# Matching a set minimum direct gap within crystals that contain selenium

Question: which of 11 crystals that contain selenium has a minimum direct gap of 1.285 eV, within 0.060 eV? We calculate the minimum direct gap with WC in FLEUR, one candidate at a time. Structure relaxation was done separately, with r2SCAN. The table lists the known mean atomic mass of each candidate.

```
candidate,mean atomic mass (u)
Zn3CdTe2Se2 (Pm),90
MgZn3SeS3 (P3m1),49
Pb2SeS (P4/mmm),131
LaTlSe2 (R-3m),125
Ca3GeSe4 (Pmmm),64
ZnSe (P4_2/mnm),72
Zn3HgSeS3 (P3m1),71
Mg3TeSe2 (P3m1),60
Mg2Cd2Te3Se (Cm),92
Rb2SeCl6 (Fm-3m),51
Zn2SeS (R3m),60
```

The choice is guided by earlier results for crystals that contain selenium, in which a higher mean atomic mass mostly meant a smaller minimum direct gap.

1. Starting with Mg2Cd2Te3Se, we get a minimum direct gap of 1.129 eV.
2. The result is below the target, so we move to a lower mean atomic mass. ZnSe has 72 u and gives 1.284 eV.

That fits, so the search stops with this crystal after two runs.